Searching crystals of space group Pmmm for a given transverse speed of sound

There are 13 crystals of space group Pmmm to choose from. We look for one with a transverse speed of sound of 3.086 km/s, within 0.040 km/s, calculating one candidate at a time with PET-OMat-S in UPET.

The following table gives the mean nearest-neighbour distance of the candidates. The values come from earlier calculations.

```
candidate	mean nearest-neighbour distance (Å)
Mn2NiPt	2.60
Hf2TiRuN4	2.19
MnFe3Ni2Pt2	2.58
InCuAgPt	2.81
Ti3NbSi2Ge2	2.62
FeCoNiPd	2.56
RhIrWMo	2.76
Mn2AlAu	2.67
Fe3CoNi5Pt3	2.53
MnAlNiIr	2.58
TiTaO4	2.00
MnFe2Co3Ni2	2.48
LiLaGeP2	2.62
```

Among crystals of space group Pmmm, a larger mean nearest-neighbour distance has in earlier results mostly gone together with a lower transverse speed of sound. The search draws on this tendency.

The search starts with Ti3NbSi2Ge2. The result is 2.674 km/s. This is too low, so a crystal with a smaller mean nearest-neighbour distance comes next. It is MnFe2Co3Ni2, with a mean nearest-neighbour distance of 2.48 Å, and it gives 3.079 km/s. The tolerance is satisfied. The search ends with this crystal.